Searching crystals that contain tin for a wanted density

In this exercise, the density of 14 crystals that contain tin is calculated one at a time with PBE+rVV10L in VASP 6.6.1 until one comes within 0.200 g/cm³ of 2.608 g/cm³.

Known in advance is the mean atomic mass of each candidate, as listed here:

| candidate | structure | mean atomic mass (u) |
|---|---|---|
| SnAs | rock salt | 96.82 |
| TiSn2S6 | P-3m1 | 53.07 |
| PtSnS4 | P3m1 | 73.67 |
| TiSn2Te6 | P-3m1 | 116.77 |
| IrSn2 | fluorite | 143.21 |
| Sr2TiSnO6 | P4/mmm | 43.78 |
| V3Ge4Sn | P-43m | 70.26 |
| SnPbO3 | cubic perovskite | 74.78 |
| Sn2SeS | Pmm2 | 87.11 |
| ZnSnO3 | R-3 | 46.42 |
| SnSiO4 | F-43m | 35.13 |
| SnSe2 | CdI2 type | 92.22 |
| Hf2GeSnO8 | Cmm2 | 56.36 |
| PtSnTe4 | P3m1 | 137.36 |

For crystals that contain tin, the mean atomic mass and the density mostly rise together in earlier results, with a higher mean atomic mass going with a higher density. The choice below follows this.

The first candidate is TiSn2S6, with a density of 3.956 g/cm³.

Since the result is too high, we pick a crystal with a lower mean atomic mass, namely SnSiO4 (35.13 u), and get 2.575 g/cm³.

Since the result lies within the tolerance, the search is over and this crystal is the one sought.